We search 11 crystals of four elements for one with an effective electron mass of 0.42 mₑ, within 0.02 mₑ. One candidate at a time is calculated with mBJ in VASP. All structures had first been relaxed with r2SCAN. The properties were then calculated with another method. The table below lists the band gap for each candidate. These values come from earlier calculations.

```
candidate           band gap (eV)
CaMgHN (I-4m2)                2.4
Cd2Hg2SeS3 (P3m1)             1.2
ZnAl4CdSe8 (C2)               3.2
AlAgHg2Se4 (I-42m)            0.9
Mg2SiGeO6 (R3)                6.8
Zn4Si3GeN8 (P-4)              3.9
Ba3Ti2SnO9 (Cmmm)             3.1
Mg2SiGeO6 (Cm)                5.7
GaIn3Hg2Se8 (C2)              1.6
HfSi2SnO8 (Imm2)              4.7
SiGe2SnO8 (Imm2)              3.6
```

Among crystals of four elements, a larger band gap mostly goes with a larger effective electron mass, as earlier results show. We use this to choose among the candidates.

We start with ZnAl4CdSe8, which gives 0.25 mₑ. To raise the result, we choose a larger band gap. The candidate SiGe2SnO8 (3.6 eV) gives 0.32 mₑ. From the last two results, a straight line points to a band gap near 4.2 eV. Zn4Si3GeN8 is nearest among those left, with 3.9 eV, and gives 0.33 mₑ. This is too low, so the next candidate should have a larger band gap. We take HfSi2SnO8, whose band gap is 4.7 eV. It gives 0.41 mₑ. The result lies within the tolerance around the target, which makes this crystal the answer to the search.